### Searching crystals that contain magnesium for a wanted electronic permittivity

We look among 10 crystals that contain magnesium for one with an electronic permittivity of 5.74, within 0.10. Each candidate is calculated separately with LDA in Quantum ESPRESSO. The crystal structures had been relaxed with PBEsol before these calculations. Previous calculations have already given the band gap of all candidates, summarised below.

| candidate | structure | band gap (eV) |
|---|---|---|
| MgO | rock salt | 4.696 |
| MgZnO2 | R3m | 1.654 |
| SrMg2N2 | P4mm | 1.173 |
| MgBe2N2 | P-3m1 | 4.074 |
| CsMgF3 | cubic perovskite | 6.764 |
| MgS | rock salt | 2.591 |
| MgZnO2 | P4/mmm | 1.602 |
| MgS | zinc blende | 3.217 |
| MgO | wurtzite | 3.398 |
| Mg3ZnO4 | P4/mmm | 2.624 |

For crystals that contain magnesium, earlier results suggest a simple rule: a larger band gap usually means a lower electronic permittivity. We let this rule steer the search.

1. For Mg3ZnO4, the first crystal we calculate, the electronic permittivity is 3.71.
2. As the value falls short of the target, the next candidate is chosen with a smaller band gap. This is SrMg2N2 (1.173 eV), which yields 5.68.

We have found the crystal we were looking for, after two runs.